This entry seeks, among 12 crystals that contain palladium, one with a volume per atom of 15.31 Å³, within 0.30 Å³. The volume per atom is calculated for one candidate at a time with MACE-MPA-0 in MACE 0.3.16. For every candidate the mean atomic mass is already available:

| candidate | structure | mean atomic mass (u) |
|---|---|---|
| PdPtGe2 | Pmn2_1 | 111.69 |
| EuPdPtAs2 | P4/nmm | 120.66 |
| YPd2Ge2 | I4/mmm | 89.40 |
| NiPd2RuGe4 | Pm | 82.89 |
| PdBi2 | Pnnm | 174.79 |
| NiPd2RuGe2 | P-6m2 | 86.31 |
| Mn3Ni2Pd2 | R3m | 70.72 |
| MnFe4Co6Ni4Pd | Fmmm | 60.82 |
| MnFeNiPd | Pmmm | 68.97 |
| PdSi2 | Pnnm | 54.20 |
| MnFe2Pd3 | Pmmm | 80.98 |
| Ga2Pd5Pt | I4/mmm | 108.33 |

The choice is guided by earlier results for crystals that contain palladium: those with a higher mean atomic mass mostly have a larger volume per atom. Starting with PdBi2 gives 27.31 Å³. With the result too high, NiPd2RuGe4 is chosen for its lower mean atomic mass of 82.89 u. It returns 15.47 Å³. With this result, the crystal sought has been found, and the search stops after two runs.